The question is at which pressure the volume per atom of Al2Cu (I4/mmm) reaches 12.975 Å³, to within 0.060 Å³. Calculations with VASP at the PBEsol level are used to answer it. Calculations are, however, available only at 0, 3, 6, 9 and 12 GPa, so the answer must be drawn from these settings alone.

The first run, at 0 GPa, gives 14.277 Å³. It is known that pressure lowers the volume per atom. As the result obtained so far is too high, the search moves accordingly to 6 GPa, where the value is 13.565 Å³.

Drawing a straight line through the two most recent results, one expects the target at roughly 11.0 GPa. At 12 GPa, the nearest available setting, the value is 13.005 Å³. This agrees with the target of 12.975 Å³ to within the tolerance, and the search ends after three runs.